Calculations with PBE+D3(BJ) in SIESTA are used to determine the thickness of a film with (100) faces at which the electron affinity of MgZn3S4 (Pmn2_1) equals 2.510 eV, within 0.020 eV. The crystal structures had been relaxed with PBEsol before these calculations were made. Calculations can be carried out at the following settings only: 3.8, 5.7, 7.7 and 9.6 Å.

A starting value of 2.712 eV is obtained at 5.7 Å.

As the result lies too high and one run gives no direction, a second calculation is carried out at 7.7 Å. It yields 2.863 eV.

Since the previous step was in the wrong direction, 3.8 Å is tried next. The result is 2.509 eV.

The target of 2.510 eV is thus met within the tolerance, and the search is complete after three runs.